Which of these 10 elemental crystals has a Drude plasma energy of 5.6 eV, within 0.2 eV? The Drude plasma energy is calculated with r2SCAN in the unnamed plane-wave code, one candidate at a time.

From earlier calculations, the candidates have the following values of Fermi velocity:

| candidate | structure | mean Fermi velocity (×10⁵ m/s) |
|---|---|---|
| Sn | fcc | 15.747 |
| Lu | R-3m | 2.687 |
| Ag | P6_3/mmc | 14.403 |
| Na | fcc | 11.077 |
| Ti | fcc | 3.517 |
| La | hcp | 3.569 |
| Rh | bcc | 4.557 |
| La | bcc | 2.943 |
| Li | R-3m | 8.519 |
| Au | P6_3/mmc | 13.969 |

In earlier results for elemental crystals, the ones with a higher Fermi velocity have mostly had a higher Drude plasma energy too. We use this to pick the next candidate.

The search begins with Rh, at 8.9 eV. The result is above the target, so the next candidate should have a lower Fermi velocity. Lu, with 2.687 ×10⁵ m/s, comes out at 3.6 eV. A straight line through the last two results puts the target at a Fermi velocity of about 3.393 ×10⁵ m/s. Of the crystals left, Ti comes nearest (3.517 ×10⁵ m/s) and gives 5.6 eV. This crystal is the one we were after, and the search ends.